At which biaxial strain in the (001) plane does the volume per atom of Al4Sb3As (I-42m) come to 26.8 Å³, within 0.1 Å³? This is determined with PET-OMAD-S in UPET. Runs exist for -2.4, -1.2, 0, +1.2 and +2.4 % and for no other setting.

At 0 %, the first run yields 27.4 Å³. The value so far is too high. Since stretching a crystal usually gives it more volume, the next setting is −2.4 %, which gives 26.8 Å³. This meets the target within tolerance, which ends the search.